Which of these 15 crystals that contain titanium has a band gap of 2.2 eV, to within 0.1 eV? We find out by calculating candidates one after another with r2SCANh in VASP 6.6.1. All structures used here come from an earlier relaxation with PBEsol. We already have the mean atomic mass for all candidates, as shown in the table.

| candidate | structure | mean atomic mass (u) |
|---|---|---|
| Zr3TiO8 | C222 | 37.5 |
| ZrTiPb2O6 | I4mm | 64.9 |
| LiLaTi2O6 | Amm2 | 33.8 |
| TiO2 | P6_3/mmc | 26.6 |
| BaSrTi2O6 | Amm2 | 41.7 |
| TiO2 | P3_121 | 26.6 |
| Sr2ZrTiO6 | I4/m | 41.0 |
| Ba2TiSnO6 | Fm-3m | 53.7 |
| Ti3SnS8 | P-4 | 43.2 |
| BaSrTi2O6 | I4mm | 41.7 |
| TiO2 | P4_2/nmc | 26.6 |
| TiO2 | P6_422 | 26.6 |
| TiAg4Se4 | I-42m | 88.4 |
| ZrTiO4 | P2/c | 33.8 |
| BaCaTi2O6 | P4mm | 36.9 |

Among crystals that contain titanium, those with a higher mean atomic mass mostly have a smaller band gap, judging by earlier results. That shapes which candidate we try.

Our first run is on BaCaTi2O6, which gives 3.0 eV. Too high. Next is Ti3SnS8, whose mean atomic mass is higher at 43.2 u, and it gives 2.2 eV. So this is the one, and the search ends here.